## A worked search: the ionisation energy of films with (110) faces

Which of 12 films with (110) faces had an ionisation energy of 8.661 eV, within 0.090 eV? To find out, we calculated the ionisation energy of one candidate at a time, using r2SCAN in the unnamed code. We began by looking up the mean nearest-neighbour distance of each candidate, which earlier calculations had already provided. These values are collected here.

```
candidate,crystal structure,film,mean nearest-neighbour distance (Å)
SnSiO4(110),C222_1,5.1 Å,1.70
TaC(110),zinc blende,6.8 Å,2.02
CdPb4Te5(110),I4/m,14.2 Å,3.00
Sc4InN5(110),I4/mmm,6.8 Å,2.21
GaAlAs2(110),I-42d,10.0 Å,2.44
KNaSe(110),half-Heusler,12.9 Å,3.05
AlWO4(110),C2/m,9.7 Å,1.86
ZrO2(110),P2_1/c,7.3 Å,2.02
Ba4P2O(110),Cmce,9.7 Å,2.79
PdAsSe(110),P2_13,4.3 Å,2.40
CuCl(110),zinc blende,11.2 Å,2.24
Si4GeC(110),P-1,13.8 Å,2.01
```

Our choice was guided by earlier results for films with (110) faces. In those, a larger mean nearest-neighbour distance had mostly come with a lower ionisation energy.

As the first candidate we took CuCl(110). The result was 5.569 eV.

This was too low, so next we chose a crystal with a smaller mean nearest-neighbour distance: AlWO4(110), whose mean nearest-neighbour distance is 1.86 Å. It gave 5.559 eV.

The result for AlWO4(110) moved away from the target, against the rule of thumb. So the mean nearest-neighbour distance was not all that mattered. We continued the search. Since the value was too low, the next candidate needed a smaller mean nearest-neighbour distance. We took SnSiO4(110) (1.70 Å), which gave 8.611 eV.

Its result fell within the tolerance of the target, and we ended the search after three runs.